Target net spin moment per atom in crystals of space group P4mm

The question is which of 12 crystals of space group P4mm reaches a net spin moment per atom of 0.44 μB, with a tolerance of 0.08 μB. Candidates are calculated individually with PBEsol in CP2K 2026.2.

The table lists the density of states near the Fermi level of each candidate, taken from earlier calculations.

```
candidate   DOS within 0.2 eV of the Fermi level (states/eV per atom)
CdFePtPb                                                         0.91
AlFeCoNi                                                         0.78
MnCdCoSi                                                         0.39
BaYCuRuO5                                                        0.42
Fe6CoNi2Pt                                                       0.80
MnFe2Co                                                          0.69
Al2CoAg                                                          0.42
Al2CoCu                                                          0.41
Ba2VPN4                                                          0.24
Al5CoNi3Cu                                                       0.40
KLaTaFeO6                                                        0.30
AlCoCuRu                                                         1.05
```

Among crystals of space group P4mm, a higher density of states near the Fermi level has mostly gone with a larger net spin moment per atom in earlier results. The choice of candidates follows this trend.

The first calculation, for CdFePtPb, yields a net spin moment per atom of 0.70 μB. Since the value is above the target, a crystal with a lower density of states near the Fermi level is chosen next. This is Fe6CoNi2Pt (0.80 states/eV per atom), which gives 1.97 μB. For Fe6CoNi2Pt, the result departs from the rule of thumb and moves away from the target. Factors besides density of states near the Fermi level play a role here. The search proceeds. Since the value is above the target, a crystal with a lower density of states near the Fermi level is chosen next. This is Ba2VPN4 (0.24 states/eV per atom), which gives 0.10 μB. Fitting a straight line to the last two points gives a target density of states near the Fermi level near 0.34 states/eV per atom. KLaTaFeO6, with 0.30 states/eV per atom, is the nearest candidate left and gives 0.39 μB. This crystal is the one that was looked for, and the search ends here.